The lattice parameter a of Mg3Zn3Cd2O8 (Cm) should reach 21.934 Å within 0.030 Å. The pressure is varied to find the point. Method: WC, program: SIESTA 5.4.2. Calculations can be done for 0, 3, 6 and 12 GPa and for no other settings.

First setting 12 GPa. The value comes out as 21.724 Å. The result is too low. From physics, pressure usually shortens the lattice parameters. That points to 3 GPa as the next setting. 3 GPa gives 22.124 Å. Drawing a straight line through the two latest runs points to about 7.3 GPa. So the next run is at 6 GPa, which gives 21.955 Å. The target was 21.934 Å. This result is within the tolerance. No further runs are needed.